At which biaxial strain in the (001) plane does the birefringence of BaSrHfTiO6 (F-43m) reach -0.017, within 0.001? We answer this with PBEsol calculations in VASP. Only the settings -2.25, -1.5, -0.75 and 0 % can be used.

First run: 0 %, giving 0.000. The first run was at an end of the available range, and the result came out too high. This leaves settings on one side only. The next choice is -0.75 %, which gives -0.008.

A straight line through the last two runs reaches the target at about -1.59 %. The nearest available setting is -1.5 %. It gives -0.017. That is close enough to -0.017. No further runs are needed.